## Finding the share of Zn replaced by Mg at which Zn3Cd3Se2S4 (P3m1) reaches a target elastic constant C44

We sought the share of Zn replaced by Mg at which the elastic constant C44 of Zn3Cd3Se2S4 (P3m1) reaches 7.42 GPa, within 0.40 GPa, using SevenNet-0 calculations in SevenNet. Within this study, runs can be made at 0, 33.3, 66.7 and 100 % and at no other setting.

At 0 %, the initial calculation yields 15.74 GPa. 33.3 % was tried next, because the first run, made at the end of the range of settings, gave a value that was too high and left candidates on one side only. It gave 13.29 GPa. Because the previous step did not go far enough, the next run was at 66.7 %. It gives 11.62 GPa. Continuing beyond the previous setting to 100 % gives 7.30 GPa. This lies within the tolerance, and the search for 7.42 GPa ended after four runs. The interpolated setting for exactly 7.42 GPa is about 99.1 %.